Which of these 11 crystals of four elements has an effective electron mass of 0.15 mₑ, within 0.02 mₑ? We'll check them one by one, using r2SCAN+rVV10 in VASP. Structures first, then these numbers. The structures were relaxed with LDA.

Earlier calculations gave the band gap for every candidate. The table lists them.

```
candidate           band gap (eV)
Sc2AlInN4 (Pmm2)            1.624
B3SbAsP (Imm2)              0.607
NaLiTa2O6 (R3)              5.078
BaSrZr2O6 (P4/mmm)          3.890
YSc3InN5 (Cm)               1.086
Ga2Cd3SnO8 (Cm)             1.057
RbNaPb2I6 (P4/mmm)          1.363
NaLiTa2O6 (Cmmm)            2.864
AlGa2InSb4 (Ima2)           0.451
Hf2SiSnO8 (I-4m2)           4.265
ScAl2GaO6 (R3)              5.443
```

In crystals of four elements, earlier results link the two. A larger band gap mostly means a larger effective electron mass. We let that steer the choice.

Start with NaLiTa2O6 (Cmmm). It comes out at 0.45 mₑ. Too high. So next we want a smaller band gap. That's RbNaPb2I6, at 1.363 eV. It gives 0.15 mₑ. Good. This is the crystal we wanted.